**Screening of crystals of the Cu3Au type by maximum zone-centre phonon frequency without LO shift**

Among 11 crystals of the Cu3Au type, a crystal with a maximum zone-centre phonon frequency without LO shift of 72 cm⁻¹, within 6 cm⁻¹, is sought. Calculations with CHGNet 0.3.0 in the chgnet package are carried out for one candidate after another.

Below, the mean atomic mass, already known for every candidate, is listed.

| candidate | mean atomic mass (u) |
|---|---|
| YIn3 | 108 |
| Al3Co | 35 |
| FePd3 | 94 |
| NbRu3 | 99 |
| YSn3 | 111 |
| FeIr3 | 158 |
| FePt3 | 160 |
| Ni3Ge | 62 |
| LuIn3 | 130 |
| MgAg3 | 87 |
| Cu3Pd | 74 |

For crystals of the Cu3Au type, earlier results indicate that the maximum zone-centre phonon frequency without LO shift mostly falls as the mean atomic mass rises. Candidates were therefore chosen on this basis. The first candidate is Cu3Pd, and its maximum zone-centre phonon frequency without LO shift comes out as 191 cm⁻¹. A crystal with a higher mean atomic mass is required, as the last value is too high. LuIn3, whose mean atomic mass is 130 u, yields 60 cm⁻¹. A straight line through the last two results puts the target at a mean atomic mass of about 125 u. Of the remaining candidates, YSn3 comes closest with 111 u, and it gives 59 cm⁻¹. The result for YSn3 does not follow the rule of thumb and lies further from the target. Other factors besides the mean atomic mass evidently play a part. The search continues. A crystal with a lower mean atomic mass is required, as the last value is too low. YIn3, whose mean atomic mass is 108 u, yields 70 cm⁻¹. The target 72 cm⁻¹ is thereby met, so this crystal was taken as the one looked for.